This search looks for the biaxial strain in the (010) plane that gives NbW2Mo3 (Cmm2) a density of 12.671 g/cm³, allowing 0.040 g/cm³. All runs are done in VASP 6.6.1 with r2SCAN. Only the settings -3, -1.5, 0, +1.5 and +3 % are accessible to the calculations.

At 0 %, the first calculation yields 12.856 g/cm³. The current value is too high. Since stretching a crystal usually lowers its density, the next run moves to +3 %, which gives 12.451 g/cm³. The last two runs define a straight line that meets the target at about +1.4 %. At +1.5 %, the nearest setting available, the result is 12.644 g/cm³. The result matches 12.671 g/cm³ within the tolerance. The search ends here.

For reference, the runs described above are listed below in order of execution.

| strain (%) | density (g/cm³) |
|---|---|
| 0 | 12.856 |
| 3 | 12.451 |
| 1.5 | 12.644 |